**Picking one of the crystals of space group P-6m2 by its shear modulus**

Here is the question. Which of these 9 crystals of space group P-6m2 has a shear modulus of 170.9 GPa, within 6.0 GPa? We calculate the shear modulus one candidate at a time, with PET-OMat-S in UPET. First, the known values. Earlier calculations give each candidate's volume per atom, as listed here.

```
candidate,volume per atom (Å³)
ScTaMn4,13.442
Hf6VSiC4,14.765
Co7Sn4,14.712
Ta4AlInC2,15.169
TaNb4C5,11.724
AgSn3,25.328
TaCrN2,9.713
Ta2Nb2CrN5,10.578
Ca3SiTe,30.500
```

Here is a rule of thumb for crystals of space group P-6m2. When the volume per atom is larger, the shear modulus is mostly lower. Earlier results support this, and we use it to choose.

We calculate Ta4AlInC2 first and get 106.5 GPa. The value is below the target. Next comes a crystal with a smaller volume per atom: TaCrN2, at 9.713 Å³. Its result is 172.4 GPa. This meets 170.9 GPa within the tolerance. So the search has found its crystal.